Search over share of Zn replaced by Hg for a target volume per atom of ZnS (wurtzite)

The aim is a volume per atom of 21.20 Å³ for ZnS (wurtzite), within 0.30 Å³, and the share of Zn replaced by Hg needed for it is determined by calculation (r2SCAN, VASP). For this question, results can be obtained at 0, 25, 50, 75 and 100 % only.

A first run was made at 50 %, giving 22.59 Å³. As the value is too high and the direction could not yet be judged, a second run was carried out at 25 %. A value of 21.02 Å³ was obtained. This agrees with the target of 21.20 Å³ within the tolerance. The search is therefore completed, after two runs.